At which biaxial strain in the (001) plane the strain normal to the plane of WMoO6 (P4mm) reaches -0.855 %, within 0.200 %, is determined below by a series of MACE-MPA-0 calculations in MACE. The available runs are restricted to the settings -2, -1, +1 and +2 %.

The first run, at +2 %, gives -1.719 %. It is known that a crystal that is stretched in a plane usually gets thinner across it. With the present value too low, the appropriate next setting is +1 %, and it gives -0.926 %. This lies within the tolerance, and the search is complete after two runs.